### Searching among crystals that contain selenium for a chosen formation energy

Goal: find which of 12 crystals that contain selenium has a formation energy of -0.89 eV/atom, within 0.02 eV/atom. We calculate the formation energy one candidate at a time with MACE-MPA-0+D3(BJ) in MACE. For each candidate, the volume per atom is already known from earlier calculations. The table collects these values.

```
candidate           volume per atom (Å³)
Mg3Zn2Se5 (I4/mmm)                 19.35
AlGaIn2Se6 (P-6m2)                 24.36
GeSn3Se8 (P2/m)                    24.70
Mg2ZnCdSe4 (C2/m)                  20.28
Sb2SeSI2 (Pmn2_1)                  30.92
GaSe (P-6m2)                       24.58
In2CuAgSe4 (I-4)                   26.05
SnSeS (I2_12_12_1)                 27.89
Ga3InSe2S2 (P3m1)                  24.69
Cd2TeSe (P-4m2)                    31.83
Mg3Cd3Te5Se (Cm)                   33.01
Zr2TiSe3S3 (P3m1)                  22.07
```

For crystals that contain selenium, earlier results link a larger volume per atom to a higher formation energy in most cases. That guides which candidate comes next. SnSeS goes first, with a formation energy of -0.38 eV/atom. Above target, so a smaller volume per atom is next: Mg3Zn2Se5 (19.35 Å³) gives -0.98 eV/atom. From the last two results, a straight line places the target at a volume per atom of about 20.63 Å³. Mg2ZnCdSe4, with 20.28 Å³, lies closest and yields -0.88 eV/atom. This crystal fits -0.89 eV/atom, so the search closes after three runs.